For MgZnIN (R3m), we search for the pressure that gives a lattice parameter c of 17.9074 Å within 0.0500 Å, using PBE+D3(BJ) in VASP 6.6.1. For this question, the data set offers runs at 0, 4, 8, 12 and 16 GPa and nowhere else.

The first run, at 0 GPa, gives 19.0789 Å. Because the value is too high and pressure usually shortens the lattice parameters, the search chooses 8 GPa next. That run returns 18.3027 Å. The last two runs, joined by a straight line, point to about 12.1 GPa. The closest available setting, 12 GPa, gives 18.0287 Å. The direction is right but the step is too small. A run further on, at 16 GPa, gives 17.8021 Å. Between 12 GPa and 16 GPa the result passes the target of 17.9074 Å, but both values stay outside the tolerance and no further setting is available. The best result is 17.8021 Å, at 16 GPa. A straight line through the two results reaches the target at about 14.1 GPa.